At what pressure is the density of Si3SnO8 (Fmm2) 2.34 g/cm³, to within 0.01 g/cm³? We find out with rigid-ion Morse calculations in LAMMPS 22 Jul 2025. Runs are possible only at 0, 1, 2, 3 and 4 GPa.

A run at 0 GPa opens the search with 2.25 g/cm³. Because pressure raises the density, a value that is too low calls for a step toward 2 GPa. That run yields 2.29 g/cm³. By a straight line through the two latest runs, the target falls at about 4.5 GPa. The closest setting, 4 GPa, yields 2.34 g/cm³. The value falls within the tolerance. No further run is needed.